### Search among crystals of space group C2/m that contain oxygen for a wanted mean nearest-neighbour distance

The aim is to identify, among 9 crystals of space group C2/m that contain oxygen, one with a mean nearest-neighbour distance of 2.11 Å (within 0.01 Å), calculating candidates one after another with MACE-MPA-0 in MACE. The table that follows gives the mean atomic mass of each candidate, known in advance.

\begin{tabular}{lr}
\hline
candidate & mean atomic mass (u) \\
\hline
BaMg2Hg3O6 & 74 \\
Ga4SiO8 & 33 \\
Zr2TiSiO8 & 32 \\
Mg4SiSnO8 & 27 \\
NaLiCO3 & 15 \\
InAg7O4 & 78 \\
Cr2GaAuO4 & 54 \\
Ge2N2O & 38 \\
Ta2Zn2O7 & 55 \\
\hline
\end{tabular}

Since, for crystals of space group C2/m that contain oxygen, a higher mean atomic mass has mostly been found together with a larger mean nearest-neighbour distance, this trend served as a guide for the choice.

To begin, Ge2N2O is taken, giving a mean nearest-neighbour distance of 1.86 Å. Since the value is below the target, the next choice is BaMg2Hg3O6, whose mean atomic mass is higher at 74 u. The result is 2.09 Å. A straight line through the last two results puts the target at a mean atomic mass of about 77 u. Of the remaining candidates, InAg7O4 comes nearest (78 u) and gives 2.11 Å. This matches 2.11 Å within the tolerance, and the search ends with this crystal.